It was to be determined which of 11 crystals of space group Cm that contain nitrogen has a band gap of 2.40 eV within 0.10 eV. Candidates were calculated one after the other using SIESTA 5.4.2 at the AM05 level. The geometries used were obtained from a preceding relaxation with PBE.

The mean atomic mass, already known for each candidate, is listed in the following table.

```
candidate   mean atomic mass (u)
AlGa4InN6                   42.1
AlW3Mo2N6                   71.2
In8AsN7                     68.2
WMoN2                       77.0
AlWN2                       59.7
GaAl3N4                     25.8
AlGaIn2N4                   47.8
Al2W3MoN6                   65.5
Sc3AlGa2N6                  32.1
ScAlN2                      25.0
AlGa2In3N6                  49.6
```

Earlier results for crystals of space group Cm that contain nitrogen show that those with a higher mean atomic mass mostly have a smaller band gap. This is used to guide the choice of candidates.

1. The calculations began with AlW3Mo2N6, whose band gap came out as 0.00 eV.
2. The value falls short of the target. Accordingly, AlGa4InN6, whose mean atomic mass is lower at 42.1 u, was calculated next and yielded 1.59 eV.
3. A linear estimate from the last two results placed the target at a mean atomic mass of about 27.3 u. The nearest candidate left was GaAl3N4 (25.8 u), which gave 3.43 eV.
4. A linear estimate from the last two results indicated a mean atomic mass of about 34.9 u. The nearest remaining candidate, Sc3AlGa2N6 (32.1 u), yielded 2.45 eV.

This crystal meets the tolerance and is recorded as the result of the search, which required four runs.